# Search for the strain along the line at right angles to a shortest lattice vector under uniaxial stress that sets the band gap of W2Se3S (single layer)

This section searches for the strain along the line at right angles to a shortest lattice vector under uniaxial stress that gives W2Se3S (single layer) a band gap of 1.54 eV, with a tolerance of 0.01 eV. All runs use r2SCAN, as implemented in VASP. Calculations are available only at 0, +1, +2 and +3 %.

At +2 %, the first run yields 1.59 eV. Being above the target, this result alone does not show which way to move. A run at +1 % gives 1.64 eV. From a linear estimate through the last two points, the target lies at about +3.0 %. The run at the nearest available setting, +3 %, gives 1.54 eV. This run is within the tolerance, and the search concludes after three runs.